**Which strain along [001] under uniaxial stress yields the wanted band gap in ScInN2 (P4/mmm)**

Which strain along [001] under uniaxial stress gives ScInN2 (P4/mmm) a band gap of 0.53 eV? A deviation of up to 0.01 eV is accepted. The band gap is calculated with WC in FLEUR. Before these calculations, each structure was relaxed with PBEsol. The choice of setting is limited to 0, +1, +2 and +3 %.

A first calculation at +3 % gives 0.45 eV.

The result is too low, and the first run sat at the edge of the range. So only one direction is left. Running +1 % gives 0.54 eV.

The target is 0.53 eV, and this result lies within the tolerance. We stop here.

Between the runs, interpolation gives about +1.22 % for exactly 0.53 eV.